Which of these 10 crystals that contain nitrogen has a Young's modulus of 46 GPa, within 10 GPa? The Young's modulus is calculated with PET-OMAD-S in UPET, one candidate at a time. The table below lists the formation energy of each candidate, as found in earlier calculations.

| candidate | structure | formation energy (eV/atom) |
|---|---|---|
| V2WN3 | P-62c | -1.15 |
| TaNb3C2N2 | I4/mmm | -0.91 |
| Zn4PC4N7 | P1 | -0.01 |
| Al5As2P2N | R3m | -0.47 |
| Zn3GaN4 | P-43m | 0.25 |
| ScZr3N4 | Pm-3m | -2.04 |
| Zn2P3C2N | Cc | 0.43 |
| Hf2AgN3 | R-3m | -1.31 |
| GaAlN2 | Cm | -1.05 |
| Ga2In2As3N | Fmm2 | -0.16 |

In earlier results for crystals that contain nitrogen, the ones with a higher formation energy have mostly had a lower Young's modulus. We use this to pick the next candidate. The first candidate is ScZr3N4, with a Young's modulus of 382 GPa. Since that is too high, we pick Al5As2P2N, whose formation energy is higher at -0.47 eV/atom. Its result is 83 GPa. A straight line through the last two results puts the target at a formation energy of about -0.28 eV/atom. Of the crystals left, Ga2In2As3N comes nearest (-0.16 eV/atom) and gives 92 GPa. The rule of thumb fails for Ga2In2As3N, whose result is further from the target. So the formation energy alone isn't enough, and the search continues. Since that is too high, we pick Zn4PC4N7, whose formation energy is higher at -0.01 eV/atom. Its result is 52 GPa. This is the crystal the search was after, found after four runs.